Finding the wanted density among crystals of two elements

Which of 8 crystals of two elements has a density of 16.53 g/cm³, within 0.50 g/cm³? We calculate the density for one candidate at a time with PBEsol in VASP 6.6.1.

The mean atomic mass of every candidate is already known and is listed below.

| candidate | structure | mean atomic mass (u) |
|---|---|---|
| NiP | NiAs type | 44.83 |
| LaSi6 | P4/nbm | 43.92 |
| InAu3 | Pmmn | 176.43 |
| GaSi2 | CdI2 type | 41.96 |
| PbO2 | P4_2/mnm | 79.73 |
| Al2Ir | antifluorite | 82.06 |
| TiAl | P4/nmm | 37.42 |
| EuPt3 | Fm-3m | 184.30 |

Within crystals of two elements, earlier results show that the density is mostly higher when the mean atomic mass is higher. Candidates are chosen with this in mind. For TiAl, the first candidate, the calculation gives 3.86 g/cm³. Since the value is below the target, the next choice is InAu3, whose mean atomic mass is higher at 176.43 u. The result is 16.38 g/cm³. This is the crystal the search was looking for.